For Al2B2SbN3 (P3m1), find the pressure that gives a volume per atom of 10.069 Å³, to within 0.050 Å³. You compute each setting with PET-OMAD-S in UPET. For this task, you pick your runs from 0, 5, 10, 15 and 20 GPa and from nothing else.

The search begins at 10 GPa, which gives 10.538 Å³.

The current value is too high. From physics we know that pressure lowers the volume per atom, so 15 GPa is the sensible next choice. It yields 10.287 Å³.

A straight line through the two latest points meets the target at roughly 19.3 GPa. At 20 GPa, the nearest setting, the result is 10.064 Å³.

This lies within the tolerance, so the search stops.